Which of 12 crystals of space group Cm that contain arsenic has a minimum optical phonon frequency of 49.96 cm⁻¹, within 2.00 cm⁻¹? We calculate the minimum optical phonon frequency for one candidate at a time. Each run uses PET-OMat-S in UPET 0.3.1.

The bulk modulus of each candidate was calculated earlier. The next table gives these values.

```
candidate       bulk modulus (GPa)
Al2GaAs2P                    69.31
K3Na3Cu6As4                  24.37
Al6SbAs5                     64.68
TaNb3Sb2As2                 145.32
NbVAs4                      109.43
Al3In3As4P2                  60.46
AlGa2In2As5                  55.38
In6SbAs5                     45.41
Al2In3As2P3                  61.79
Ga6SbAs5                     54.30
Al3Ga3Bi2SbAs3               48.75
Al5Ga3As5N3                  75.53
```

We know something about crystals of space group Cm that contain arsenic from earlier results. Their bulk modulus and minimum optical phonon frequency mostly rise together. So a candidate with a higher bulk modulus likely has a higher minimum optical phonon frequency. The first candidate is Al2GaAs2P. Its minimum optical phonon frequency comes out as 85.14 cm⁻¹. This is too high. So we pick a crystal with a lower bulk modulus: K3Na3Cu6As4, with 24.37 GPa. It gives 42.24 cm⁻¹. The last two results give a linear estimate. The target should lie at a bulk modulus of about 32.46 GPa. Among those left, In6SbAs5 is closest at 45.41 GPa. It yields 31.54 cm⁻¹. In6SbAs5 did not behave as the rule of thumb predicts. Its result moved away from the target. The bulk modulus is only a rough guide. We go on. We are below the target. Next is Al6SbAs5, with a higher bulk modulus of 64.68 GPa. Its result is 53.58 cm⁻¹. Draw a straight line through the last two points. It meets the target at a bulk modulus of about 61.51 GPa. We take Al2In3As2P3, with 61.79 GPa, which gives 49.56 cm⁻¹. The result is close enough to the target. This crystal is the answer.